We look for the biaxial strain in the (001) plane that gives TiWTe8 (P422) an in-plane stress of -2.59 GPa, within 0.20 GPa, using MACE-MPA-0 calculations in MACE. The settings that can be run are -2.4, -1.2, +1.2 and +2.4 %, and nothing in between.

Starting at +2.4 %, the result is 1.91 GPa. So far the result is too high, and it is known that more stretching needs more tensile stress. The search therefore continues with +1.2 % and obtains 1.07 GPa. That moved in the right direction, though not far enough. Going further, to -2.4 %, gives -2.69 GPa. With this, the result is within the tolerance and we stop after three runs. Exactly -2.59 GPa corresponds, by interpolation between the runs, to about -2.30 %.